### A search over biaxial strain in the (001) plane for a target band gap of LiLaSb2O7 (I-4m2)

Using LDA in VASP 6.6.1, we look for the biaxial strain in the (001) plane at which the band gap of LiLaSb2O7 (I-4m2) comes to 0.432 eV, with a tolerance of 0.030 eV. For this question, the available settings are -4.5, -3, -1.5 and 0 %, and we cannot compute any values in between.

We begin with a run at −4.5 %, which gives 0.815 eV.

I start at one end of the range, and the result is too high. This leaves settings on one side only. With −1.5 %, the value becomes 0.430 eV.

The result falls within the tolerance, so no further run is needed.

By interpolation between the runs, the value of exactly 0.432 eV corresponds to about −1.52 %.